Which of the films with (11-20) faces has the wanted ionisation energy

I was looking for one among 14 films with (11-20) faces with an ionisation energy of 5.13 eV, to within 0.10 eV. Each candidate was calculated in turn in GPAW 26.7.0 using PBEsol. For each candidate, the band gap from earlier calculations is shown in the table.

```
candidate,crystal structure,film,band gap (eV)
YAlN2(11-20),R-3m,6.4 Å,1.348
PdTeSe(11-20),P3m1,3.9 Å,0.148
Ga2Te3(11-20),R-3m,8.1 Å,0.761
CdPbSe2(11-20),R-3m,8.3 Å,0.975
CsBiF6(11-20),R-3,4.0 Å,3.551
KZnP(11-20),–,"8 Å, K at the surface",1.429
MgCd2AsP(11-20),P3m1,4.2 Å,0.948
ZnTe(11-20),wurtzite,8.6 Å,2.127
SnPbTeSe(11-20),R3m,4.4 Å,1.052
AlP(11-20),wurtzite,9.7 Å,1.796
K4ZnAs2(11-20),R-3m,5.7 Å,0.568
Pb3SeS2(11-20),P-3m1,4.2 Å,1.643
MgZnO2(11-20),R3m,9.7 Å,1.878
AlBN2(11-20),P3m1,4.3 Å,1.862
```

I relied on a trend seen in earlier results for films with (11-20) faces: a larger band gap mostly came with a higher ionisation energy.

My first pick was AlP(11-20), with a result of 5.81 eV. That was too high, so I took a crystal with a smaller band gap next: KZnP(11-20), with a band gap of 1.429 eV. It gave 3.85 eV. A straight line through the last two results put the target at a band gap of about 1.669 eV. Of the crystals left, Pb3SeS2(11-20) came nearest (1.643 eV), and it gave 4.83 eV. After three runs, I stopped the search with nothing found. The target was 5.13 eV. The results and the search rule put the wanted band gap between 1.643 eV and 1.796 eV, and no candidate left untried had a band gap there. The nearest we got was Pb3SeS2(11-20), with 4.83 eV.